Crystals that contain silicon screened for a given mean nearest-neighbour distance

The question was which of 10 crystals that contain silicon would give a mean nearest-neighbour distance of 2.5723 Å, with a tolerance of 0.0400 Å. Candidates were calculated one after the other with r2SCAN in VASP. The following table lists the mean atomic mass, already known for each candidate.

| candidate | mean atomic mass (u) |
|---|---|
| Si3GeSn3Pb2C3 (Cm) | 80.3 |
| Ba3Si6N2O12 (P-3) | 34.8 |
| HfNiIrSi2 (Cccm) | 97.1 |
| WSi2 (P6_222) | 80.0 |
| SiGeO4 (P321) | 27.5 |
| Cd2Si (antifluorite) | 84.3 |
| SiGe2 (I4/mmm) | 57.8 |
| ZrHfTi2Si2Ge2 (Pm) | 70.9 |
| TiNi3Si3Ge (Pm) | 47.6 |
| Co4NiSi10 (Immm) | 38.4 |

Earlier results for crystals that contain silicon showed that those with a higher mean atomic mass mostly had a larger mean nearest-neighbour distance, and this guided the choice of candidates.

1. First, Cd2Si was calculated, giving a mean nearest-neighbour distance of 2.7804 Å.
2. That was too high, so a crystal with a lower mean atomic mass came next: WSi2, whose mean atomic mass was 80.0 u. It gave 2.5620 Å.

This was the crystal we had been looking for, and the search ended there.